# Matching a target defect formation energy within hafnium vacancies

We search 12 hafnium vacancies for a defect formation energy of 16.0 eV within 0.5 eV, computing one candidate at a time with MACE-MPA-0 in MACE.

For each candidate we already know the maximum shift of a host atom from previous calculations, as the table shows.

```
candidate,crystal structure,defect,max. shift of a host atom (Å)
Hf5Ga3,P6_3/mcm,"Hf vacancy (15-fold site), cell of 31 atoms",0.08
Hf,fcc,"Hf vacancy, cell of 26 atoms",0.04
ZrHfCN,R3m,"Hf vacancy, cell of 27 atoms",0.15
Hf4TiN5,R-3m,"Hf vacancy (site 2 of 2), cell of 29 atoms",0.11
Hf2TiC2N,I4mm,"Hf vacancy (next to 5 C and 1 N), cell of 29 atoms",0.12
ZrHf3C2N2,Pmm2,"Hf vacancy (site 3 of 3), cell of 31 atoms",0.12
HfTiO4,P2_1,"Hf vacancy, cell of 23 atoms",0.79
ZrHfC2,R-3m,"Hf vacancy, +1% biaxial strain in the (0001) plane, cell of 31 atoms",0.11
ZrHf3N4,Cmmm,"Hf vacancy (site 1 of 2), cell of 31 atoms",0.10
HfSO,P2_13,"Hf vacancy, cell of 23 atoms",0.22
ZrHfO4,I4_1/a,"Hf vacancy, cell of 23 atoms",0.29
HfTeS,–,"Hf vacancy, sheet, cell of 35 atoms",0.32
```

Earlier results for hafnium vacancies show that a larger maximum shift of a host atom mostly goes with a higher defect formation energy. We use this to choose the next candidate. The Hf vacancy in Hf2TiC2N comes first, with a defect formation energy of 6.7 eV. To raise the value, you take the Hf vacancy in ZrHfO4, with a larger maximum shift of a host atom (0.29 Å), and obtain 15.9 eV. That matches the target of 16.0 eV, and the search ends after two runs.